Minimum optical phonon frequency across crystals of space group Pmm2: finding a match to the target

The aim is to find, among 9 crystals of space group Pmm2, a crystal whose minimum optical phonon frequency is 59 cm⁻¹ to within 2 cm⁻¹. Each candidate is calculated in turn with PBEsol using GPAW. Each candidate comes with a known mean atomic mass, listed here.

```
candidate   mean atomic mass (u)
Al2In2Bi3P                117.69
GaBSbAs                    69.30
RbYSeO                     67.34
Si7Ge                      33.65
NaYSO                      39.99
RbYSO                      55.61
RbYTeO                     79.49
YAgSO                      61.21
AlSbAsP                    63.66
```

The choice of candidates is guided by earlier results for crystals of space group Pmm2, in which a higher mean atomic mass has mostly gone together with a lower minimum optical phonon frequency. The search begins with YAgSO, for which the minimum optical phonon frequency is 80 cm⁻¹. Being too high, this calls for a candidate with a mean atomic mass that is higher. RbYTeO, at 79.49 u, gives 50 cm⁻¹. From a straight line through the last two points, the target should lie at a mean atomic mass of around 74.01 u. GaBSbAs, at 69.30 u, is the closest of those left and gives 59 cm⁻¹. This crystal fits the requirement, so no further candidates need to be checked.